In this exercise I search 15 crystals of space group I-42m for a band gap of 1.201 eV, within 0.100 eV, calculating one candidate at a time with LDA in GPAW.

For each candidate, the mean nearest-neighbour distance is known from earlier work, and I collect the values in the following table.

```json
[
  {"candidate": "KNb2BiO6", "mean nearest-neighbour distance (Å)": 2.11},
  {"candidate": "ZnCu2SiS4", "mean nearest-neighbour distance (Å)": 2.19},
  {"candidate": "In4AsP3", "mean nearest-neighbour distance (Å)": 2.53},
  {"candidate": "Zr3TiO8", "mean nearest-neighbour distance (Å)": 1.96},
  {"candidate": "KLaNb2O6", "mean nearest-neighbour distance (Å)": 2.12},
  {"candidate": "AlGaCu2S4", "mean nearest-neighbour distance (Å)": 2.25},
  {"candidate": "SrCaTi2O6", "mean nearest-neighbour distance (Å)": 2.04},
  {"candidate": "In4BiP3", "mean nearest-neighbour distance (Å)": 2.56},
  {"candidate": "In4SbP3", "mean nearest-neighbour distance (Å)": 2.55},
  {"candidate": "Hf3TiO8", "mean nearest-neighbour distance (Å)": 1.96},
  {"candidate": "ZnCu2GeTe4", "mean nearest-neighbour distance (Å)": 2.52},
  {"candidate": "AlGa3P4", "mean nearest-neighbour distance (Å)": 2.35},
  {"candidate": "Al4AsP3", "mean nearest-neighbour distance (Å)": 2.36},
  {"candidate": "AlGaIn2Sb4", "mean nearest-neighbour distance (Å)": 2.67},
  {"candidate": "Mg2AlAgSe4", "mean nearest-neighbour distance (Å)": 2.45}
]
```

To pick candidates, I rely on what earlier results show for crystals of space group I-42m: those with a larger mean nearest-neighbour distance mostly have a smaller band gap.

For Hf3TiO8, the first candidate, I get a band gap of 3.409 eV.

I need a lower value, so I go to a crystal with a larger mean nearest-neighbour distance. For Al4AsP3, with 2.36 Å, I get 1.255 eV.

With this result I have found the crystal I was looking for.